The goal is a transverse strain of -0.186 % for ScAlCu2O4 (C2/m), within 0.020 %. We change the strain along [010] under uniaxial stress and calculate the transverse strain with PBEsol, using VASP 6.6.1. You can run the calculation at -1, -0.5, +0.5 and +1 %, but at no other setting.

At +0.5 %, the first run gives -0.099 %.
So far the result is too high. We use a known fact here: a crystal that is stretched in one direction usually shrinks across it. This points to +1 %, which gives -0.198 %.
That meets the target of -0.186 %. No more runs are needed.